The minimum direct gap of Mn4Te3Se (P4mm) was calculated with GPAW at the LDA level for several values of the biaxial strain in the (001) plane, until a value of 0.353 eV was reached within 0.008 eV. All calculations were performed on geometries previously relaxed with rev-vdW-DF2. Only the settings -1, -0.5, 0, +0.5 and +1 % could be sampled in the calculations.

The first calculation, performed at 0 %, yielded 0.397 eV. The value was too high. To establish the direction of the change, a further run was carried out at +1 %, which gave 0.473 eV. From a straight line through the two most recent points, the target is expected at about -0.58 %. The run at -0.5 %, the nearest available setting, yielded 0.356 eV. The target of 0.353 eV is thus met within the tolerance, and the search was concluded after three runs.